A maximum zone-centre phonon frequency without LO shift of 531 cm⁻¹, within 10 cm⁻¹, is the target for a search among 10 crystals of space group P4/mmm. The calculations use MACE-MPA-0 in MACE 0.3.16, one candidate after another.

The following table lists the mean nearest-neighbour distance for every candidate, taken from earlier calculations.

```
candidate,mean nearest-neighbour distance (Å)
ZrHfV2N4,2.17
La2PN,2.85
TiCo2Ag,2.61
KLaHf2S6,2.66
NaSrGa6,3.02
Zr2AuAsO6,2.21
AlCuPt6,2.75
Mn2ZnNi3,2.52
CdPb3Te2S2,3.09
MnCo2Ni2Pt2Ru,2.56
```

For crystals of space group P4/mmm, earlier results link a larger mean nearest-neighbour distance to a lower maximum zone-centre phonon frequency without LO shift in most cases. The choice of the next candidate follows this trend.

For the first candidate, NaSrGa6, the maximum zone-centre phonon frequency without LO shift comes out as 220 cm⁻¹. To raise the result, a crystal with a smaller mean nearest-neighbour distance is taken: MnCo2Ni2Pt2Ru (2.56 Å). Its result is 250 cm⁻¹. The value is too low. With a smaller mean nearest-neighbour distance of 2.17 Å, ZrHfV2N4 is next and gives 534 cm⁻¹. Its result meets the target of 531 cm⁻¹ within the tolerance, and the search among the crystals ends.